## Pressure and the lattice parameter c of Zn8SeS7 (P3m1)

At which pressure does the lattice parameter c of Zn8SeS7 (P3m1) come to 23.61 Å, within a tolerance of 0.07 Å? This is established through calculations with PBEsol using VASP 6.6.1. The set of permitted settings comprises 0, 5, 10, 15 and 20 GPa and nothing beyond these.

An initial calculation at 0 GPa yields 24.94 Å. The result so far is too high. The relation that pressure usually shortens the lattice parameters determines the side on which the search continues, and the calculation at 5 GPa yields 24.48 Å. A linear estimate based on the last two results places the target near 14.5 GPa. The run is therefore made at 15 GPa, the closest available setting, and yields 23.82 Å. According to a linear estimate from the last two runs, the target lies at about 18.2 GPa. The calculation is carried out at 20 GPa, the nearest available setting, and produces 23.57 Å. At 20 GPa, the calculation gives 23.57 Å, which meets the target. This completes the search after four runs.